For ReMo3 (P4/mmm), which share of Mo replaced by Ta brings the density of states near the Fermi level to 0.761 states/eV per atom, within 0.004 states/eV per atom? Each trial is an r2SCAN calculation in VASP. The available settings are 0, 4.17, 8.33 and 16.67 %. There are no runs at any other setting.

At 8.33 %, the result is 0.719 states/eV per atom.

That is too low, and one run does not tell us which way to go. So a second run at 4.17 %: it gives 0.751 states/eV per atom.

Right direction, too short a step. So we go on to 0 %, which gives 0.760 states/eV per atom.

That is within the tolerance, so the search stops here.